**Finding the pressure that gives NaLaZr2O6 (P4/mmm) its wanted lattice parameter a**

For NaLaZr2O6 (P4/mmm), we search for the pressure that brings the lattice parameter a to 4.081 Å, within 0.003 Å. Each run uses SevenNet-0 in SevenNet. The available runs use 0, 2, 4 and 6 GPa, and nothing lies in between.

At 0 GPa, the first calculation yields 4.137 Å. The current result is too high. Since pressure usually shortens the lattice parameters, the next run moves to 4 GPa, which gives 4.101 Å.

The last two runs, joined by a straight line, point to about 6.2 GPa. At 6 GPa, the nearest available setting, we find 4.083 Å. With this value inside the tolerance, no further run is needed.